Identification of a crystal of prescribed maximum zone-centre phonon frequency without LO shift among crystals of three elements

For 13 crystals of three elements, the maximum zone-centre phonon frequency without LO shift is computed one by one with MACE-MPA-0 using MACE 0.3.16, until a value of 1070.93 cm⁻¹ within 20.00 cm⁻¹ is found.

The table below lists the candidates together with their mean nearest-neighbour distance, as obtained in earlier calculations.

| candidate | structure | mean nearest-neighbour distance (Å) |
|---|---|---|
| NaAuO | Cmme | 2.098 |
| CoPt3Si4 | I4mm | 2.397 |
| In3BN4 | P3m1 | 1.950 |
| In2PbO4 | Cc | 2.103 |
| V3InN4 | Pm-3m | 2.171 |
| Ti2NbN3 | Immm | 2.112 |
| MnCoRh6 | P-6m2 | 2.660 |
| NiIr4Si10 | I4/m | 2.409 |
| Ni2AuGe | Heusler | 2.600 |
| W2MoN3 | Immm | 2.143 |
| ZrHfN2 | P4/nmm | 2.241 |
| ZrNbO4 | P-4m2 | 2.070 |
| YScN2 | C2/m | 2.308 |

Earlier results for crystals of three elements show that a larger mean nearest-neighbour distance mostly goes with a lower maximum zone-centre phonon frequency without LO shift. This is used to guide the choice of candidates.

1. The search is begun with ZrNbO4, for which 565.99 cm⁻¹ is obtained.
2. Too low a value calls for a smaller mean nearest-neighbour distance, and In3BN4, with 1.950 Å, is calculated next, yielding 1067.51 cm⁻¹.

The target, 1070.93 cm⁻¹, is met by this crystal, which is therefore the one sought.